This report tracks a search among 13 crystals of space group I4/mmm for a bulk modulus of 59 GPa within 7 GPa, using SevenNet-0 in SevenNet, one candidate per run.

Known volume per atom of the candidates, from earlier calculations:

| candidate | volume per atom (Å³) |
|---|---|
| Fe2PdPt | 13.82 |
| Cs2Sn2BrCl5 | 36.66 |
| CoNi2Sn6 | 20.59 |
| Sr2TiN2F2 | 15.05 |
| Mg5Cu2O7 | 9.64 |
| Ga2Cu2Se3S | 18.23 |
| Ge3Te2Se | 25.86 |
| Sc2TeO2 | 16.58 |
| Ti2TaNbCo12 | 11.85 |
| NbW2 | 16.81 |
| CsRb3H2Br2 | 41.59 |
| CaLa2Cu2O6 | 13.07 |
| SrCaCo2O4 | 13.10 |

In earlier results for crystals of space group I4/mmm, the bulk modulus is mostly lower where the volume per atom is larger. This is used to pick candidates. Starting with Sr2TiN2F2, we obtain a bulk modulus of 87 GPa. Too high. We move to a larger volume per atom and take Ga2Cu2Se3S (18.23 Å³), which gives 81 GPa. Above target. The next candidate, CoNi2Sn6, has a larger volume per atom of 20.59 Å³ and gives 83 GPa. The result for CoNi2Sn6 runs against the rule of thumb, showing that volume per atom is not the only factor. We continue. Since the value is too high, we pick Ge3Te2Se, whose volume per atom is larger at 25.86 Å³. The result is 56 GPa. Ge3Te2Se gives 56 GPa, which meets the target of 59 GPa. Total: four runs.